# Selection of films with (110) faces by ionisation energy

For 12 films with (110) faces, the ionisation energy is calculated successively with PBEsol in VASP 6.6.1 until one is found with a value of 4.8 eV, within 0.1 eV. The table below lists the band gap of every candidate, taken from earlier calculations.

| candidate | crystal structure | film | band gap (eV) |
|---|---|---|---|
| SrTe(110) | rock salt | 18.7 Å | 1.36 |
| LiAlH4(110) | P-43m | 11.3 Å | 3.58 |
| InAs(110) | zinc blende | 10.8 Å | 0.64 |
| MgSiP2(110) | I-42d | 16.2 Å | 1.13 |
| ZnO(110) | zinc blende | 11.3 Å | 1.04 |
| Sn(110) | diamond | 9.3 Å, H-capped | 0.53 |
| Ge(110) | Ia-3 | 4.9 Å, H-capped | 1.37 |
| KInS2(110) | I-42d | 10.1 Å | 2.17 |
| Sc2GaInN4(110) | P4/mmm | 4.5 Å | 0.25 |
| ZnSe(110) | zinc blende | 4.0 Å | 2.43 |
| YVO4(110) | I4_1/amd | 7.5 Å | 2.72 |
| NbGaO4(110) | C2/m | 10.8 Å | 3.38 |

Earlier results for films with (110) faces show that those with a larger band gap mostly have a higher ionisation energy, and this tendency guides the choice of candidates. The search begins with LiAlH4(110), for which the calculation gives 7.0 eV. Since the value exceeds the target, the search turns to a crystal with a smaller band gap, namely SrTe(110) (1.36 eV). The result is 4.2 eV. A linear estimate based on the last two calculations gives a band gap of approximately 1.84 eV. The search continues with KInS2(110), whose band gap of 2.17 eV is the nearest available, and obtains 5.3 eV. The value lies above the target. The next candidate is therefore Ge(110), with a smaller band gap of 1.37 eV, and its calculation yields 4.8 eV. The target is reached with Ge(110), at 4.8 eV, after four runs in total.